I want to find which of 8 sheets that contain silicon has a minimum direct gap of 0.54 eV, within 0.10 eV. I calculate the minimum direct gap for one candidate at a time with PBE in GPAW 26.7.0. Earlier calculations give the following mean nearest-neighbour distances for the candidates:

| candidate | mean nearest-neighbour distance (Å) |
|---|---|
| HfTiSiGeTe8 | 2.71 |
| SiSe2 | 2.49 |
| CdSiCl6 | 2.30 |
| SiF4 | 1.69 |
| ZnSiBr6 | 2.46 |
| SiSn2S6 | 2.41 |
| SiSnSe2S2 | 2.45 |
| Si2Pb2TeSe3S4 | 2.39 |

Earlier results for sheets that contain silicon show that those with a larger mean nearest-neighbour distance mostly have a smaller minimum direct gap. I use this to choose the next candidate.

1. The first candidate is SiF4, and its minimum direct gap comes out as 6.89 eV.
2. To bring the value down I chose SiSe2, whose mean nearest-neighbour distance of 2.49 Å is larger. Its result is 1.08 eV.
3. That is too high, so next is a crystal with a larger mean nearest-neighbour distance: HfTiSiGeTe8, at 2.71 Å. It gives 0.57 eV.

This is within tolerance, so the search ends here after three runs.